The task is to find, among 12 crystals that contain aluminium, one with a minimum direct gap of 1.40 eV, within 0.20 eV. Candidates are calculated one by one with WC in SIESTA.

The table lists the mean nearest-neighbour distance of each candidate. The values come from earlier calculations.

<table>
<tr><th>candidate</th><th>structure</th><th>mean nearest-neighbour distance (Å)</th></tr>
<tr><td>Al5Sb4As</td><td>R3m</td><td>2.62</td></tr>
<tr><td>La2ScAlO6</td><td>C2/m</td><td>2.03</td></tr>
<tr><td>InAlSb2</td><td>I-42d</td><td>2.71</td></tr>
<tr><td>Al4AsP3</td><td>Pm</td><td>2.39</td></tr>
<tr><td>LiAlO2</td><td>R-3m</td><td>1.97</td></tr>
<tr><td>Al2In2AsP3</td><td>Pmm2</td><td>2.44</td></tr>
<tr><td>AlIn6As3P4</td><td>R3m</td><td>2.54</td></tr>
<tr><td>AlF3</td><td>ReO3 type</td><td>1.81</td></tr>
<tr><td>InAlSb2</td><td>R3m</td><td>2.72</td></tr>
<tr><td>AlInAs2</td><td>I-42d</td><td>2.51</td></tr>
<tr><td>AlSb</td><td>wurtzite</td><td>2.68</td></tr>
<tr><td>AlCuO2</td><td>P6_3/mmc</td><td>1.87</td></tr>
</table>

For crystals that contain aluminium, a larger mean nearest-neighbour distance mostly goes with a smaller minimum direct gap. We use this to pick the next candidate.

1. The search begins with AlInAs2, whose minimum direct gap is 0.81 eV.
2. The value falls short. The choice moves to a smaller mean nearest-neighbour distance: Al2In2AsP3, at 2.44 Å. It gives 1.37 eV.

This crystal matches the target 1.40 eV. The search stops after two runs.